To find out at which biaxial strain in the (010) plane the volume per atom of Si3Ge5 (Pm) equals 22.1 Å³ to within 0.1 Å³, a series of PBEsol calculations was run in GPAW. Only the settings -1, 0, +1 and +2 % were available for the runs.

The search begins at −1 %, where the result is 21.5 Å³. Physics gives a clear hint here: stretching a crystal usually gives it more volume. With the value too low, the next setting to try was +1 %, and it produced 22.1 Å³. This value is sufficiently close to the target, and so no further runs were needed.